Target maximum zone-centre phonon frequency without LO shift within a group of crystals of space group I4/mmm

Question: which of 8 crystals of space group I4/mmm has a maximum zone-centre phonon frequency without LO shift of 508.6 cm⁻¹, within 10.0 cm⁻¹? The maximum zone-centre phonon frequency without LO shift is calculated with LDA in CP2K, one candidate at a time.

The table below gives the bulk modulus of every candidate. These values come from earlier calculations.

```
candidate  bulk modulus (GPa)
VCo2Si2                   214
Bi2SeO2                    92
Pb3SeS2                    63
Ge3Te2S                    61
Ca4Sb2O                    57
SnPb2SeS2                  63
MnSi2                     209
Ca4Bi2O                    53
```

For crystals of space group I4/mmm, bulk modulus and maximum zone-centre phonon frequency without LO shift mostly rise together: a higher bulk modulus, a higher maximum zone-centre phonon frequency without LO shift. This guides which candidate comes next. Run 1 is SnPb2SeS2. Its maximum zone-centre phonon frequency without LO shift comes out as 172.2 cm⁻¹. Too low. Next is a crystal with a higher bulk modulus, MnSi2 at 209 GPa. Result: 505.2 cm⁻¹. This is the one that was looked for, with the target of 508.6 cm⁻¹ met.